### Among crystals that contain aluminium, a crystal with the wanted effective hole mass

One candidate at a time, PBE+D3(BJ) calculations in SIESTA give the effective hole mass of 13 crystals that contain aluminium, with the aim of reaching 0.236 mₑ within 0.020 mₑ. Earlier calculations provide the band gap for every candidate, as listed in the table.

| candidate | structure | band gap (eV) |
|---|---|---|
| GaAlN2 | R3m | 2.72 |
| AlGa2In3N6 | Cm | 0.66 |
| Al2Ga2SbAs3 | Cm | 0.76 |
| Al2GaSe2S | Cm | 1.23 |
| AlB7N8 | Cmm2 | 3.95 |
| AlGa7SbP7 | Cm | 0.43 |
| Al6Ga2SbP7 | Cm | 0.60 |
| Al2Ga2InSb5 | Imm2 | 0.36 |
| Al2In3As3P2 | R3m | 0.56 |
| Al2SbAs | P3m1 | 0.40 |
| Al8SbP7 | Cm | 0.78 |
| AlN | wurtzite | 4.29 |
| Al3In3Se4S2 | Cm | 1.07 |

Since earlier results for crystals that contain aluminium show a larger band gap mostly going with a larger effective hole mass, the band gap is used to guide the choice.

Al8SbP7 is calculated first. Its effective hole mass is 0.323 mₑ. This is above the target, and Al2SbAs is chosen next for its smaller band gap of 0.40 eV. It yields 0.233 mₑ. This matches the target of 0.236 mₑ, so the search stops with this crystal.